Which pressure gives NaLaTi2O6 (Pmm2) a lattice parameter b of 7.7083 Å? The tolerance is 0.0050 Å. Runs with LDA in VASP 6.6.1 settle this. The permitted settings are 0, 2.5, 5, 7.5 and 10 GPa. Runs at other settings are not possible.

At 10 GPa the result is 7.6331 Å. The result up to now is too low. The relevant fact is that pressure usually shortens the lattice parameters. This points toward 5 GPa. At 5 GPa the value is 7.6822 Å. A straight line through the last two runs reaches the target at about 2.3 GPa. The nearest available setting is 2.5 GPa. It gives 7.7092 Å. The result matches the target of 7.7083 Å within the tolerance. The search stops after three runs.